Among 14 crystals that contain strontium, the task is to find a crystal whose volume per atom is 17.2 Å³ to within 0.8 Å³. The volume per atom is calculated with PBEsol, in CP2K, candidate by candidate.

The candidates are listed below with their mean atomic mass, which is already known.

\begin{tabular}{lr}
\hline
candidate & mean atomic mass (u) \\
\hline
SrCa4 (I4/m) & 49.6 \\
BaSr2CdSiGe4 (Cm) & 82.6 \\
SrO2 (Cmcm) & 39.9 \\
Sr2ZrTiO6 (Fm-3m) & 41.0 \\
Sr3GaO (Pm-3m) & 69.7 \\
Sr2ZrSnO6 (Amm2) & 48.1 \\
BaSr3Sb2O (I4mm) & 94.2 \\
Ba3SrRu2O9 (P-3m1) & 56.4 \\
SrPd2Si2 (I4/mmm) & 71.3 \\
BaSrZr2O6 (I-42m) & 50.3 \\
BaSrO2 (R-3m) & 64.2 \\
SrCaNb2O6 (Imm2) & 41.0 \\
Sr4P2O (I4/mmm) & 61.2 \\
Sr3BiN (Pm-3m) & 97.2 \\
\hline
\end{tabular}

Among crystals that contain strontium, a higher mean atomic mass has mostly gone with a larger volume per atom in earlier results. The choice follows this.

1. Starting with Sr3BiN, the calculated volume per atom is 28.6 Å³.
2. As the value is above the target, SrPd2Si2 is chosen next for its lower mean atomic mass of 71.3 u. It yields 18.3 Å³.
3. By a linear estimate, the target corresponds to a mean atomic mass of about 68.5 u. Of the remaining candidates, Sr3GaO is closest at 69.7 u. Its result is 26.7 Å³.
4. The rule of thumb fails for Sr3GaO, whose result lies further from the target. The mean atomic mass is not the only factor. The search goes on. As the value is above the target, SrCa4 is chosen next for its lower mean atomic mass of 49.6 u. It yields 44.2 Å³.
5. SrCa4 runs against the expected trend and moves away from the target. Other factors besides the mean atomic mass play a part. The search continues. As the value is above the target, SrO2 is chosen next for its lower mean atomic mass of 39.9 u. It yields 17.5 Å³.

Close enough to 17.2 Å³, so this crystal is the one looked for.